This memo describes a search for the biaxial strain in the (001) plane at which Sr2ZrRuO6 (I4/m) has a volume per atom of 13.891 Å³, with a tolerance of 0.030 Å³. The calculations use MACE-MPA-0 in MACE. Calculations are available only at the following settings: 0, +1.2, +2.4 and +3.6 %.

The starting point is 0 %. The result there is 13.479 Å³. The value so far is too low. Since stretching a crystal usually gives it more volume, the next run uses +1.2 %, which gives 13.691 Å³.

A straight line through the last two runs reaches the target at about +2.3 %. The nearest available setting is +2.4 %, which gives 13.909 Å³. This satisfies the tolerance, and the search is concluded.